The question here is which of 11 crystals that contain tellurium has a maximum zone-centre phonon frequency without LO shift of 478.3 cm⁻¹, to within 40.0 cm⁻¹. I calculated the maximum zone-centre phonon frequency without LO shift of the candidates one after another with r2SCAN+D3(BJ), using the unnamed plane-wave code.

The following table gives the previously calculated volume per atom for each candidate.

```
candidate,volume per atom (Å³)
BiTeBr (P6_3mc),35.256
BiTeI (P3m1),38.598
BiTeF (P6_3mc),27.001
Te2C (Pbcn),34.944
Al4TeSeS2 (P3m1),24.727
TeH3C4 (P2_1/c),13.422
Hg3TeS2 (I-4m2),28.506
In2Te3 (Cmc2_1),34.032
Ti3Te5Se (R3),26.297
GaTe (C2/m),30.489
Bi4TeSe5 (Cm),30.367
```

The choice of candidates was guided by earlier results for crystals that contain tellurium, in which a larger volume per atom was mostly accompanied by a lower maximum zone-centre phonon frequency without LO shift. I began with TeH3C4 and found a maximum zone-centre phonon frequency without LO shift of 3217.6 cm⁻¹. With the result too high, I selected In2Te3, which has a larger volume per atom of 34.032 Å³. It yielded 190.8 cm⁻¹. Drawing a straight line through the two most recent points, I expect the target at a volume per atom of roughly 32.074 Å³. I therefore calculated GaTe, whose volume per atom of 30.489 Å³ is the closest left, and obtained 285.8 cm⁻¹. A linear estimate from the last two results places the target near a volume per atom of 23.310 Å³. The nearest remaining candidate is Al4TeSeS2, with 24.727 Å³, which gave 470.9 cm⁻¹. This agrees with 478.3 cm⁻¹ within the tolerance, so no further candidates needed to be examined.